## Which biaxial strain in the (100) plane gives Pt4Si3Ge (Pm) the wanted strain normal to the plane

PET-OMat-S calculations in UPET are used to find the biaxial strain in the (100) plane that gives Pt4Si3Ge (Pm) a strain normal to the plane of -3.032 %. A result within 0.300 % counts as a match. Runs are available only at -2.4, -1.2, +1.2 and +2.4 %.

First run: 1.730 % at -1.2 %. So far the result is too high. Since a crystal that is stretched in a plane usually gets thinner across it, the search moves to +2.4 %. The value there is -2.843 %. This lies close enough to the target of -3.032 %. The search stops after two runs.